## Screening films that contain cadmium for a wanted band gap

Goal: among 12 films that contain cadmium, find one whose band gap is 1.121 eV, allowing 0.050 eV either way. We run PBEsol in CP2K for one candidate at a time. The table below lists the mean nearest-neighbour distance for each candidate, as found in earlier calculations.

| candidate | crystal structure | film | mean nearest-neighbour distance (Å) |
|---|---|---|---|
| Sr3Cd2S5(001) | – | 15 Å, Cd at the surface | 2.7971 |
| CdPbSe2(10-10) | P6_3mc | 11.0 Å | 2.7127 |
| CdO(11-20) | wurtzite | 3.6 Å | 2.2155 |
| CdPbTe2(11-20) | R-3m | 6.6 Å | 2.9422 |
| CdPbF4(001) | – | 8 Å, Cd at the surface | 2.2896 |
| In3Cd(0001) | P6_3/mmc | 10.8 Å | 3.2379 |
| CdSe(11-20) | NiAs type | 8.1 Å | 2.7637 |
| SrCd(110) | – | 11 Å, Sr at the surface | 3.3665 |
| CdGeTe2(100) | – | 12 Å, Cd at the surface | 2.9066 |
| CdGeAs2(110) | I-42d | 8.4 Å | 2.4914 |
| ZnCdO2(010) | Pmc2_1 | 12.0 Å | 2.0053 |
| BaSrCd2(110) | – | 11 Å, Ba at the surface | 3.4049 |

In earlier results for films that contain cadmium, the crystals with a smaller band gap were mostly the ones with a larger mean nearest-neighbour distance, so we use the mean nearest-neighbour distance to guide the search.

We start with In3Cd(0001), which gives 0.000 eV. Since that falls short, we go for a smaller mean nearest-neighbour distance. CdSe(11-20), with a mean nearest-neighbour distance of 2.7637 Å, gives 0.778 eV. A linear estimate based on the last two results lands at a mean nearest-neighbour distance of about 2.5546 Å. The nearest remaining candidate, CdGeAs2(110) (2.4914 Å), gives 0.548 eV. For CdGeAs2(110), the value went the wrong way despite the rule of thumb. Clearly the mean nearest-neighbour distance does not tell the whole story, but we keep going. To bring the value up, we choose a crystal with a smaller mean nearest-neighbour distance, namely CdO(11-20) (2.2155 Å). The result is 1.121 eV. So this crystal matches within the tolerance, and the search stops here.